Here the task was to find, among 11 crystals that contain copper, a crystal with a minimum optical phonon frequency of 60.92 cm⁻¹ (tolerance 5.00 cm⁻¹). We worked through them one by one with PBEsol calculations in Quantum ESPRESSO.

Earlier calculations had already given us the bulk modulus of all the candidates. They are listed here.

```
candidate     structure  bulk modulus (GPa)
Cu2C       antifluorite                 206
AlCuRh2          P4/mmm                 219
CuPN2             I-42d                 229
AlInCu2O4          R-3m                 154
Al2CoCu          P4/mmm                 164
AlGaCu2O4         P-3m1                 175
BaCu2Se2         I4/mmm                  66
RbKCu2O4           Amm2                  37
ZnNiCu2          P4/mmm                 175
NiCu2              Immm                 195
Cu3N          ReO3 type                 136
```

Earlier results for crystals that contain copper showed that those with a higher bulk modulus mostly had a higher minimum optical phonon frequency. We used that to guide the choice.

1. The first candidate was ZnNiCu2, and its minimum optical phonon frequency came out as 171.89 cm⁻¹.
2. The value was too high. Next came BaCu2Se2, a crystal with a lower bulk modulus (66 GPa), and it gave 55.92 cm⁻¹.

That matched 60.92 cm⁻¹, which made this the crystal we had been after.